## Finding the strain along [100] under uniaxial stress that gives BaSrTi2O6 (I4mm) a target volume per atom

For BaSrTi2O6 (I4mm), we seek the strain along [100] under uniaxial stress at which the volume per atom equals 12.260 Å³ within 0.010 Å³, using PET-OMAD-S calculations in UPET 0.3.1. For reference, the available settings are 0, +1.5, +3 and +4.5 %, and no others.

A first run is made at +4.5 %. The result is 12.494 Å³. It is known that stretching a crystal usually gives it more volume. With the current value too high, the next setting to try is +1.5 %, which yields 12.328 Å³.

A straight line through the last two runs reaches the target at about +0.3 %. The nearest available setting is 0 %, which gives 12.256 Å³. This lies within the tolerance, so the search ends after three runs.